It is to be found which of 12 films that contain zinc reaches a band gap of 0.6 eV to within 0.1 eV. For this, PBEsol calculations in Quantum ESPRESSO 7.5 are run on one candidate at a time. For each candidate, the mean nearest-neighbour distance has been determined in earlier calculations. These values are collected in the table below.

```
candidate      crystal structure    film  mean nearest-neighbour distance (Å)
ZnSiAsP(010)                  Cc   7.7 Å                                2.295
ZrZnO3(11-20)                R3c  10.6 Å                                1.966
Sc2ZnPb(110)              P4/mmm   4.9 Å                                2.818
Zn2NCl(010)               Pna2_1  10.9 Å                                1.974
ZnTe(10-10)             wurtzite   3.7 Å                                2.568
ZnNiSb(110)         half-Heusler  10.3 Å                                2.487
CaZnAg(001)                 C2/m   5.3 Å                                2.694
Zr2ZnPt(110)                P4mm   4.7 Å                                2.694
ZnCd2Te3(110)             Cmc2_1  13.2 Å                                2.668
ZnGeN2(010)               P2_1/c   6.4 Å                                1.841
SrZnO2(001)                 Pnma   5.6 Å                                2.004
ZnS(110)             zinc blende  15.1 Å                                2.289
```

For films that contain zinc, it is known from earlier results that a larger mean nearest-neighbour distance mostly goes with a smaller band gap. Candidates are chosen with this in mind. A first calculation was made for CaZnAg(001), giving 0.0 eV. Since the result was too low, ZnNiSb(110) was chosen next for its smaller mean nearest-neighbour distance of 2.487 Å. A value of 0.0 eV was obtained. The value is too low. The search moves to a smaller mean nearest-neighbour distance. For ZnSiAsP(010), with 2.295 Å, the result is 0.6 eV. The target of 0.6 eV is met by this crystal, so the search is ended here.